Finding the biaxial strain in the (0001) plane that gives K4ZnAs2 (R-3m) the wanted band gap

Question for this entry: at which biaxial strain in the (0001) plane does the band gap of K4ZnAs2 (R-3m) come to 2.75 eV (within 0.01 eV)? I answer it with GLLB-SC runs in GPAW. I used structures relaxed beforehand with PBEsol. The settings open to me are -1, 0, +1 and +2 %, and nothing else.

The first run, at +1 %, gives 2.70 eV. Below target. One run is not enough to choose a direction, so next is +2 %, giving 2.67 eV.

The linear estimate from the last two runs is about -0.7 %. I used -1 %, the closest setting, and got 2.76 eV. That matches 2.75 eV within tolerance. Done.